The question is at which thickness of a film with (110) faces the band gap of NaC (I4_1/acd) reaches 3.24 eV, within 0.02 eV. I approached it with PBEsol calculations in VASP. It should be said that the calculations are restricted to 4.8, 7.1, 9.5 and 11.9 Å.

At 11.9 Å, the calculation gives 3.10 eV. An extreme setting was used first, and the value it produced is too low. The remaining options are all on one side, so the next run is at 7.1 Å, with the result 3.31 eV. The results at 7.1 Å and 11.9 Å are on either side of the target. A run at 9.5 Å, in between, gave 3.25 eV. At 9.5 Å, the result of 3.25 eV meets the target of 3.24 eV. This took three runs.